Finding a wanted shear modulus among crystals that contain fluorine

The search covers 12 crystals that contain fluorine, with the goal of a shear modulus of 36 GPa to within 1 GPa. Candidates are calculated one by one with PET-MAD-S 1.6+D3(BJ) as implemented in UPET.

For each candidate, the formation energy has already been calculated. These values are given in the table that follows.

| candidate | structure | formation energy (eV/atom) |
|---|---|---|
| CaPbF4 | R-3m | -3.432 |
| Sc2In2As3F3 | C2 | -1.884 |
| CsLaNF | R3m | -2.123 |
| Li2LuYF8 | I-4 | -4.088 |
| NbInF8 | Amm2 | -3.087 |
| BaLiTeF | P4/nmm | -2.659 |
| Cs7KF8 | Fm-3m | -2.920 |
| Rb2KF3 | C2/c | -2.965 |
| NaAsF4 | R-3m | -2.324 |
| SrCa2F6 | Immm | -4.296 |
| BaSr3F8 | R-3m | -4.288 |
| CsYF4 | R-3m | -4.011 |

For crystals that contain fluorine, earlier results show a general trend: where the formation energy is higher, the shear modulus is mostly lower. This trend guides the choice.

The calculation for CsYF4, the first candidate, gives 25 GPa. The result lies below the target, so the search turns to SrCa2F6, whose formation energy of -4.296 eV/atom is lower. Its calculated value is 36 GPa. That result is within the tolerance, so this is the crystal that was sought.